Our task is to find, among 12 films with (10-10) faces, a crystal with an electron affinity of 4.04 eV, within 0.10 eV. Each candidate gets its own r2SCAN calculation in VASP 6.6.1. The geometry comes from another method: we relax each crystal structure with PBE before computing anything else. Earlier calculations tell us the band gap of all the candidates. Let us write them down.

```
candidate,crystal structure,film,band gap (eV)
Zn4TeS3(10-10),–,"13 Å, Te at the surface",1.159
AlP(10-10),wurtzite,16.8 Å,2.162
Zn4SeS3(10-10),–,"13 Å, Se at the surface",2.194
PbS(10-10),P6_3mc,7.1 Å,1.222
Rb2SnF6(10-10),P-3m1,10.7 Å,6.221
BN(10-10),wurtzite,19.9 Å,4.334
Si5PbC6(10-10),P31m,14.4 Å,1.809
C(10-10),P6_3/mmc,"17.4 Å, H-capped",2.342
GaN(10-10),wurtzite,8.4 Å,1.835
MgTe(10-10),wurtzite,12.0 Å,3.003
Li3Al2GaO6(10-10),P31m,13.9 Å,2.343
AlIn2P3(10-10),P-3m1,6.6 Å,0.310
```

Among films with (10-10) faces, a larger band gap mostly goes with a smaller electron affinity, judging by earlier results. That guides our choice here.

1. The first candidate is BN(10-10), which gives 2.29 eV.
2. The result is below the target, so we go for a smaller band gap. With GaN(10-10), at 1.835 eV, we get 4.05 eV.

Here we find it: this is the crystal we are after.